### Finding the share of Cl replaced by I at which LiCl (rock salt) reaches a given band gap

The problem is to find the share of Cl replaced by I at which the band gap of LiCl (rock salt) reaches 4.219 eV, within 0.030 eV. Calculations with PBE in VASP are used to answer it. Runs may be carried out at 0, 25, 50, 75 and 100 %, and at no other settings.

The calculation at 50 %, our starting point, gives 4.624 eV. This is too high. With a single run the direction is not yet known, so a second run is made at 100 %. It gives 4.236 eV. This value is close enough to 4.219 eV, and the search is complete after two runs.